This search varies the strain along [11-20] under uniaxial stress for Ga2SeS (P3m1). The target is a band gap of 0.81 eV, give or take 0.01 eV. The calculations use PBE+D3(BJ) in VASP 6.6.1. The runs are limited to -1, 0, +1 and +2 %.

First run: at 0 %, the value is 0.99 eV. The value is too high. With one point the direction is unclear. At +2 %, the second run gives 0.81 eV. This result meets the target. The search stops after two runs.